# Picking a crystal by effective electron mass from among crystals that contain phosphorus

Let's find a crystal among 10 crystals that contain phosphorus whose effective electron mass is 0.463 mₑ, within 0.040 mₑ. We run VASP 6.6.1 with TPSS on one candidate at a time. We took the structures as relaxed with PBE and did not relax them again.

Each candidate's band gap is already known from earlier calculations, and the table collects them:

| candidate | band gap (eV) |
|---|---|
| Al2AsP (R3m) | 1.478 |
| AlGa3As2P2 (R3m) | 1.113 |
| Al2InAs2P (Imm2) | 1.530 |
| Si2P2O (Cmc2_1) | 1.633 |
| Al4As3P (P3m1) | 1.798 |
| AlIn3As2P2 (R3m) | 0.472 |
| Li2TaPO6 (R3) | 3.688 |
| Li3PSe4 (I-42m) | 2.039 |
| AlGaIn2P4 (R3m) | 0.962 |
| Al2Ga3As4P (R3m) | 1.019 |

We can use a trend from earlier results: among crystals that contain phosphorus, the band gap and the effective electron mass mostly rise together. So when the effective electron mass should be larger, we pick a candidate whose band gap is larger. First up is AlIn3As2P2, with an effective electron mass of 0.044 mₑ. This is below the target. The next crystal is Al2AsP, whose band gap of 1.478 eV is larger. It gives 0.320 mₑ. If we draw a straight line through the last two points, the target sits near a band gap of 1.999 eV. The nearest remaining candidate is Li3PSe4, at 2.039 eV, which gives 1.086 mₑ. The linear estimate from the last two results is a band gap of about 1.583 eV. We take Si2P2O (1.633 eV), the closest one left, and get 0.461 mₑ. This is the crystal we were looking for, so the search ends here.